# Search for a specified formation energy in crystals of space group C2

Which of 14 crystals of space group C2 has a formation energy of −0.6463 eV/atom, within 0.1000 eV/atom? We answer this by calculating the formation energy of one candidate after another with PBE in VASP 6.6.1.

For each candidate, the volume per atom from earlier calculations is given below.

```
candidate     volume per atom (Å³)
Rb3NaH4                      24.17
Ta2NbSi4Ge2                  15.25
NaCrP2S7                     24.91
In6SbAsP4                    28.48
Lu2Y2SO5                     16.15
Ag2P2Te5S                    29.10
Al2B3As5                     17.41
YSc2Al2GaN6                  10.95
In4AgAu3I4N4                 25.16
SiGe2PbO8                    16.35
BiSbS3                       28.99
Li2Al2TeSe3                  25.32
MgSi2SnO7                    11.62
Ti3Sn3S2O2                   18.29
```

The choice of candidates follows a trend from earlier results for crystals of space group C2: a larger volume per atom mostly comes with a higher formation energy.

1. As the first candidate, In4AgAu3I4N4 has a formation energy of 0.2009 eV/atom.
2. The value is too high. We therefore turn to Ti3Sn3S2O2, whose volume per atom is smaller at 18.29 Å³, and obtain −1.0226 eV/atom.
3. The value is too low. We therefore turn to Rb3NaH4, whose volume per atom is larger at 24.17 Å³, and obtain −0.1256 eV/atom.

The results indicate that the wanted crystal should have a volume per atom between 18.29 Å³ and 24.17 Å³, in line with the rule used to select candidates. None of the candidates not yet computed lies in this range. The closest value obtained was −1.0226 eV/atom, for Ti3Sn3S2O2, with −0.6463 eV/atom as the target. The search comprised three runs in total.